## Strain along [11-20] under uniaxial stress required for a given uniaxial stress of NbMoS4 (P-6m2)

For NbMoS4 (P-6m2), the strain along [11-20] under uniaxial stress was sought at which the uniaxial stress equals -1.0 GPa to within 0.2 GPa, using VASP with PBE+D3(BJ). Of all conceivable settings, runs are possible only at -1, -0.5, +0.5 and +1 %.

An initial calculation at -1 % resulted in -1.9 GPa.

As the result is too low and more stretching needs more tensile stress, the search was moved accordingly. With +0.5 %, 0.9 GPa was obtained.

Joining the last two results by a straight line puts the target at roughly -0.52 %. At -0.5 %, the nearest available setting, the result was -0.9 GPa.

This lies within the tolerance, and the search was completed.

The following table collects every run described in this section, ordered as they were made.

| strain (%) | uniaxial stress (GPa) |
|---|---|
| -1 | -1.9 |
| 0.5 | 0.9 |
| -0.5 | -0.9 |